This entry searches for the biaxial strain in the (0001) plane at which the volume per atom of Zn5Te3Se2 (R3m) is 26.176 Å³, allowing 0.080 Å³. PBEsol calculations in SIESTA supply the values. The calculations can be set up at -3.6, -2.4, -1.2 and 0 %, and at no other settings.

At 0 % the result is 26.406 Å³. So far the result is too high. It is known that stretching a crystal usually gives it more volume. That points to -2.4 % as the next setting, and it gives 25.615 Å³. The straight line through the two latest points crosses the target at roughly -0.7 %. At -1.2 %, the nearest setting, the value is 26.007 Å³. No setting reaches the target of 26.176 Å³ within the tolerance. The neighbouring settings -1.2 % and 0 % give results on either side of it, but neither is close enough. The closest is -1.2 %, with 26.007 Å³. A straight line between the two results reaches the target at about -0.7 %.